### Solution: tuning the uniaxial stress of Sr3Hf2O7 (I4/mmm) through the strain along [110] under uniaxial stress

Here I determine the strain along [110] under uniaxial stress at which Sr3Hf2O7 (I4/mmm) reaches a uniaxial stress of 1.437 GPa, within 0.300 GPa, by calculation with CHGNet 0.3.0 in the chgnet package. For the calculations, I am limited to -2.4, -1.2, +1.2 and +2.4 %.

The first run, at -2.4 %, gives -3.498 GPa.

+1.2 % is the next setting I try, because the value is too low and more stretching needs more tensile stress. It yields 1.468 GPa.

I am now within the tolerance of the target and stop after two runs.

For exactly 1.437 GPa, interpolation between my runs gives about +1.18 %.